With PBE+U in VASP, the volume per atom of 10 crystals of space group Im-3 is calculated in turn to find one within 0.6 Å³ of 14.8 Å³.

The candidates and their known mean atomic mass are as follows:

```
candidate    mean atomic mass (u)
BaMn3Ni4O12                  36.4
Eu12Fe6Au                   124.0
ErMn4Cu3O12                  38.5
YMn4Ni3O12                   33.8
Gd12Co6Pb                   128.8
EuMn4P12                     43.7
Ti4Ni3PbO12                  38.3
KMn4Fe3O12                   30.9
Cr4Co3AgO12                  34.2
PrMn4Cu3O12                  37.2
```

In earlier results for crystals of space group Im-3, mean atomic mass and volume per atom mostly rise together, a higher mean atomic mass coming with a larger volume per atom. The next candidate is chosen accordingly.

Calculated first, Ti4Ni3PbO12 gives 10.7 Å³. That is too low, so a crystal with a higher mean atomic mass comes next: EuMn4P12, with 43.7 u. It gives 14.9 Å³. This crystal is the one looked for, found after two runs.